Target lattice parameter b for ZrHfTi2Si4 (Pmmm): search over pressure

At which pressure does the lattice parameter b of ZrHfTi2Si4 (Pmmm) come to 4.218 Å, within 0.010 Å? Calculations with r2SCAN in VASP are used to answer this. Calculations are available only at the following settings: 0, 3, 6 and 12 GPa.

Run 1 is made at 0 GPa and gives 4.441 Å.

It is known that pressure usually shortens the lattice parameters. As the value was too high, the search moved to 6 GPa, and the result was 4.310 Å.

A linear estimate based on the last two runs points to about 10.2 GPa, and the nearest available setting, 12 GPa, yields 4.211 Å.

This meets the target within the tolerance. In total, three runs were needed.